Search over shear strain between [001] and [110] for a target band gap of BaSrZrHfO6 (P4/nmm)

For BaSrZrHfO6 (P4/nmm), the shear strain between [001] and [110] is sought at which the band gap equals 5.829 eV to within 0.020 eV. The runs were made in GPAW with PBE0@PBE. All calculations were performed on structures previously relaxed with PBEsol. The runs are limited to 0, +1.5, +3 and +4.5 %, and no other settings can be calculated.

A first run was made at +4.5 %, giving 5.780 eV. As the value from the first run, made at the edge of the available settings, was too low, only settings on one side are left to be considered. The run with +3 % gives 5.857 eV. No available setting meets the tolerance. The results for the neighbouring settings +3 % and +4.5 % enclose the target of 5.829 eV, and the closer of the two is obtained with +3 %, at 5.857 eV. Linear interpolation between them places the target at about +3.5 %.